# Finding the right biaxial strain in the (001) plane for the volume per atom of NbBiBr8 (C2/m)

We looked for the biaxial strain in the (001) plane that brings the volume per atom of NbBiBr8 (C2/m) to 33.1 Å³, with a tolerance of 0.1 Å³, using PET-OMat-S+D3(BJ) in UPET 0.3.1. Only the settings -1.5, -0.75, 0, +0.75 and +1.5 % were possible for the runs.

At 0 %, the result is 32.5 Å³.

Our current value is too low. From physics we expect that stretching a crystal usually gives it more volume. Following that, we chose +1.5 %, and it gave 33.1 Å³. That is within the tolerance, so the search stops here.